## Share of Ti replaced by Zr as a means to set the density of HfTi3NbN5 (Imm2)

This search seeks the share of Ti replaced by Zr at which the density of HfTi3NbN5 (Imm2) equals 8.3 g/cm³ within 0.1 g/cm³, computed with MACE-MPA-0 in MACE. Calculations are available only at 0, 33.3, 66.7 and 100 %.

We begin at 0 % and obtain 7.8 g/cm³. An end setting was tried first, and its result fell below the target. Settings on one side are left, so 66.7 % is run next, yielding 8.3 g/cm³. With 8.3 g/cm³, the run at 66.7 % meets the target. The search took two runs.